Searching crystals that contain gallium for a given minimum direct gap

Using G0W0@PBEsol in VASP, we calculate the minimum direct gap of 13 crystals that contain gallium one after the other until one reaches 3.814 eV within 0.100 eV. A relaxation with PBEsol precedes these calculations and fixes the crystal structures. We know the mean atomic mass of all candidates in advance, as the table below shows.

```
candidate     structure  mean atomic mass (u)
AlGa2As2P          Imm2                  57.9
Al2GaN3            P3m1                  27.6
Sc3Al2GaN6           Cm                  28.5
GaBP2              P3m1                  35.6
GaInP2               Cm                  61.6
AlGa3P4           P-4m2                  45.0
GaBP2             P-4m2                  35.6
AlGaO3              R3c                  28.9
Sc2GaN3          I4/mmm                  33.6
AlGa2N3          P6_3mc                  34.7
GaN         zinc blende                  41.9
InGaZnO4            R3m                  44.8
AlGa2AsP2         I-4m2                  50.5
```

The choice of the next candidate follows a trend seen in earlier results for crystals that contain gallium: a higher mean atomic mass mostly comes with a smaller minimum direct gap.

A first calculation, for AlGaO3, returns 6.260 eV. We are above the target and move to AlGa3P4, whose mean atomic mass of 45.0 u is higher. This gives 2.134 eV. The value lies below the target. We therefore choose AlGa2N3, with a lower mean atomic mass of 34.7 u, and obtain 3.865 eV. With this crystal the search reaches its goal. It takes three runs in all.